This memo tracks a search through 11 crystals of three elements for an effective hole mass of 1.343 mₑ, within 0.100 mₑ. Each candidate is run separately with LDA in GPAW 26.7.0. The crystal structures had been relaxed beforehand with r2SCAN.

The minimum direct gap for each candidate is already known from earlier calculations:

```json
[
  {"candidate": "GaBP2", "structure": "R3m", "minimum direct gap (eV)": 1.251},
  {"candidate": "Ge5Te4S", "structure": "Cm", "minimum direct gap (eV)": 0.696},
  {"candidate": "RbKS3", "structure": "Cmc2_1", "minimum direct gap (eV)": 1.253},
  {"candidate": "TiSi2O6", "structure": "C2", "minimum direct gap (eV)": 4.313},
  {"candidate": "GeSnO4", "structure": "Cmmm", "minimum direct gap (eV)": 0.957},
  {"candidate": "Ti3Si5C8", "structure": "P-4", "minimum direct gap (eV)": 0.950},
  {"candidate": "PbHCl", "structure": "P4/nmm", "minimum direct gap (eV)": 2.122},
  {"candidate": "YTaO4", "structure": "Cmmm", "minimum direct gap (eV)": 2.631},
  {"candidate": "Al4Sb3As", "structure": "Amm2", "minimum direct gap (eV)": 0.396},
  {"candidate": "PbBrCl", "structure": "P4/nmm", "minimum direct gap (eV)": 2.614},
  {"candidate": "YGaO3", "structure": "P6_3/mmc", "minimum direct gap (eV)": 2.837}
]
```

Earlier results for crystals of three elements show that a larger minimum direct gap mostly goes with a larger effective hole mass. We use that to guide the choice.

1. The first candidate is RbKS3, and its effective hole mass comes out at 2.666 mₑ.
2. The result is above target, so a smaller minimum direct gap is called for. Ge5Te4S has 0.696 eV and comes out at 0.337 mₑ.
3. Linear estimate from the last two results: a minimum direct gap of about 0.937 eV. Among the candidates left, Ti3Si5C8 is closest (0.950 eV) and gives 1.408 mₑ.

That matches the target of 1.343 mₑ, and the search ends with this crystal.